The question is at which biaxial strain in the (001) plane the strain normal to the plane of TiCo (CsCl type) equals 2.327 %, to within 0.200 %. It is answered by PBEsol calculations carried out in VASP 6.6.1. Runs are available only at the following settings: -1.5, -0.75, +0.75 and +1.5 %.

The first run is made at +0.75 % and gives -0.929 %. As a crystal that is stretched in a plane usually gets thinner across it, a value that is too low indicates on which side to continue. The next run uses -1.5 % and yields 2.263 %. The result agrees with the target of 2.327 % within the tolerance. The search is complete after two runs.